This search looks for the biaxial strain in the (0001) plane at which the minimum direct gap of Y2O3 (R-3c) equals 4.87 eV, to within 0.03 eV. All runs are done with PBEsol in SIESTA. A run can be set up at -1.5, -0.75, 0, +0.75 and +1.5 %, but not at any other setting.

Starting at −0.75 %, the calculation gives 4.70 eV. That is too low. One run does not show which way to go, so a second run is made at 0 %. It gives 4.54 eV. A straight line through the last two points crosses the target at about −1.55 %. Of the available settings, −1.5 % is nearest. It gives 4.86 eV. This result is close enough to the target, so no further run is needed.

All runs are collected here in the order they were carried out.

<table>
<tr><th>strain (%)</th><th>minimum direct gap (eV)</th></tr>
<tr><td>−0.75</td><td>4.70</td></tr>
<tr><td>0</td><td>4.54</td></tr>
<tr><td>−1.5</td><td>4.86</td></tr>
</table>